Screening of crystals of three elements for a specified minimum direct gap

Which of 11 crystals of three elements has a minimum direct gap of 4.1 eV, within 0.2 eV? Candidates are calculated one by one, using TASK in VASP. All structures were first relaxed at the HSE06 level.

Known values of mean atomic mass for the candidates are as follows.

```
candidate  structure  mean atomic mass (u)
Li9BiSb2        Immm                  42.9
ZrGeO4        I4_1/a                  38.0
SiC2N4         Pn-3m                  15.4
AlCuTe2        I-42d                  86.4
KTaO3           Cmmm                  53.6
SiGeO4         F-43m                  27.5
Mg2CdSe3          Cc                  66.3
Na3SbSe4       I-43m                  63.3
ScAgO2          R-3m                  46.2
MgSiO3          Cmcm                  20.1
CdHgS2        Pna2_1                  94.3
```

Among crystals of three elements, a higher mean atomic mass has generally gone with a smaller minimum direct gap in earlier results, and the search is steered accordingly.

1. The first calculation, for MgSiO3, yields 7.6 eV.
2. The value exceeds the target. We therefore moved to Na3SbSe4, whose mean atomic mass is higher at 63.3 u, and obtained 2.0 eV.
3. The last two results, joined by a straight line, point to a mean atomic mass of about 47.1 u. ScAgO2, with 46.2 u, is the closest remaining candidate and gives 4.0 eV.

That identifies the crystal sought. The search is complete after three runs.